For Zn2NCl (P3m1), the biaxial strain in the (0001) plane is sought at which the volume per atom equals 16.705 Å³ within a tolerance of 0.050 Å³. The calculations are done with PBE+D3(BJ) in VASP 6.6.1. A run may be performed at each of the settings -1, 0, +1 and +2 %, but at no other setting.

A first run is made at 0 %. It gives 16.595 Å³.

With the value too low, the choice of the next setting follows from physics: stretching a crystal usually gives it more volume. The run at +1 % gives 16.843 Å³. No available setting meets the target of 16.705 Å³. The neighbouring settings 0 % and +1 % bracket it, yet both results fall outside the tolerance. The nearest is 0 %, at 16.595 Å³, and linear interpolation between the two places the target at about +0.4 %.